### Search for a given band gap among crystals of space group Pmm2

For 10 crystals of space group Pmm2, the band gap is calculated successively with r2SCAN in the unnamed plane-wave code until one is found with a value of 2.71 eV, within 0.10 eV. For each candidate the formation energy is known from prior calculations, as set out below.

```json
[
  {"candidate": "Sr2TiSnO6", "formation energy (eV/atom)": -2.9469},
  {"candidate": "Nb2CuIr", "formation energy (eV/atom)": -0.2545},
  {"candidate": "W3MoO12", "formation energy (eV/atom)": -2.2359},
  {"candidate": "In3Ni2Cu2Sn", "formation energy (eV/atom)": -0.0059},
  {"candidate": "AlGa3Bi3N", "formation energy (eV/atom)": 0.1086},
  {"candidate": "TaAlPb2O6", "formation energy (eV/atom)": -2.4213},
  {"candidate": "In6Sb5P", "formation energy (eV/atom)": -0.2432},
  {"candidate": "Pt2WMo", "formation energy (eV/atom)": -0.3017},
  {"candidate": "HfTiPb2O6", "formation energy (eV/atom)": -2.6448},
  {"candidate": "Zn3CdTe4", "formation energy (eV/atom)": -0.5565}
]
```

Earlier results for crystals of space group Pmm2 show that those with a higher formation energy mostly have a smaller band gap, and this tendency guides the choice of candidates.

Starting with In3Ni2Cu2Sn, the calculated band gap amounts to 0.00 eV. This result is too low, so a crystal with a lower formation energy is taken next: Sr2TiSnO6, whose formation energy is -2.9469 eV/atom. It gives 2.69 eV. The result matches the target of 2.71 eV, so this crystal is the one sought, found after two runs.